Here we search 13 films with (001) faces for an ionisation energy of 7.423 eV within 0.200 eV. We run r2SCAN calculations in VASP, one candidate after the other. The crystal structures were relaxed beforehand with a different method, PBEsol. From earlier calculations we already know the band gap of every candidate. These values are collected in the following table.

| candidate | crystal structure | film | band gap (eV) |
|---|---|---|---|
| SnPb2S3(001) | Immm | 12.4 Å | 0.79 |
| SiGeO4(001) | P-42_1m | 5.6 Å | 3.50 |
| TiO2(001) | Pbcn | 9.8 Å | 2.88 |
| Sc2InN3(001) | – | 10 Å, Sc at the surface | 0.96 |
| CaMoO4(001) | – | 8 Å, O at the surface | 3.72 |
| CdSb(001) | Pbca | 8.5 Å | 0.88 |
| CaTe(001) | rock salt | 9.4 Å | 2.13 |
| AlHO2(001) | Pa-3 | 11.9 Å | 5.01 |
| AgAsO2(001) | C2 | 12.6 Å | 2.56 |
| MgO(001) | rock salt | 4.2 Å | 4.01 |
| CoSbS(001) | P2_13 | 11.5 Å | 0.32 |
| PbTe(001) | rock salt | 12.9 Å | 1.33 |
| BaH2(001) | Pnma | 7.8 Å | 3.10 |

Among films with (001) faces, a larger band gap has mostly gone with a higher ionisation energy in earlier results. This tells us where to look first. For MgO(001), our first candidate, the calculation gives 5.517 eV. We fell short, so next comes AlHO2(001), whose band gap of 5.01 eV is larger. Its result is 7.305 eV. This crystal is the one we were looking for, since its result lies within the tolerance of the target.